CdPbSe2 (P6_3mc): band gap as a function of strain along [11-20] under uniaxial stress

The aim was to find the strain along [11-20] under uniaxial stress at which the band gap of CdPbSe2 (P6_3mc) reached 0.959 eV, within 0.010 eV. This was determined by calculations with rev-vdW-DF2 in Quantum ESPRESSO 7.5. The crystal structures had been relaxed beforehand with r2SCAN. Only the settings -4.5, -3, -1.5 and 0 % were accessible to the calculations.

The first run, at 0 %, gave 1.030 eV.
Because the opening run sat at an extreme of the range and its result exceeded the target, the search continued from the one side left open. Setting −1.5 % was tried next and yielded 0.964 eV.
This value satisfied the tolerance set for the target, and the search finished after two runs in total.